# Finding the biaxial strain in the (001) plane that gives In4SbP3 (P-43m) the wanted volume per atom

We look for the biaxial strain in the (001) plane that gives In4SbP3 (P-43m) a volume per atom of 28.537 Å³, within 0.050 Å³, using PBEsol calculations in VASP. For this exercise, the available settings are limited to 0, +1.5, +3 and +4.5 %.

A first calculation at 0 % yields 27.552 Å³. So far the result is too low, and it is known that stretching a crystal usually gives it more volume. The search therefore continues with +3 % and obtains 28.232 Å³.

Drawing a straight line through the last two results gives an estimate of about +4.3 %. We run at +4.5 %, the nearest available setting, and get 28.522 Å³. The target of 28.537 Å³ is now met within the tolerance, and the search is complete.